Goal: find which of 12 crystals that contain fluorine has a minimum direct gap of 3.42 eV, within 0.20 eV. We calculate the minimum direct gap one candidate at a time with PBE+D3(BJ) in Quantum ESPRESSO 7.5.

For guidance we list the known mean atomic mass of each candidate:

| candidate | structure | mean atomic mass (u) |
|---|---|---|
| H3OF | Pnma | 7.6 |
| Na4SrSe2F2 | P4/mmm | 41.7 |
| NaAsNF | R3m | 32.7 |
| HgF2 | fluorite | 79.5 |
| Rb2MgF4 | I4/mmm | 38.7 |
| AgSO3F | C2/m | 34.5 |
| KNaZn2F6 | Fm-3m | 30.7 |
| K2Pb3C3O9F2 | P6_3/mmc | 48.3 |
| Na4SrTe2F2 | P4/mmm | 52.5 |
| LuAgPF | R3m | 83.2 |
| LiF | rock salt | 13.0 |
| TeF4 | P2_12_12_1 | 40.7 |

For crystals that contain fluorine, earlier results link a higher mean atomic mass to a smaller minimum direct gap in most cases. That guides which candidate comes next. Starting candidate Rb2MgF4. Result: 6.57 eV. We need a lower value and turn to Na4SrTe2F2, with a higher mean atomic mass of 52.5 u. It returns 0.84 eV. The linear estimate from the last two results points to a mean atomic mass near 46.3 u. The closest remaining candidate is K2Pb3C3O9F2, at 48.3 u. Result: 3.44 eV. This is the crystal we want, and the search ends.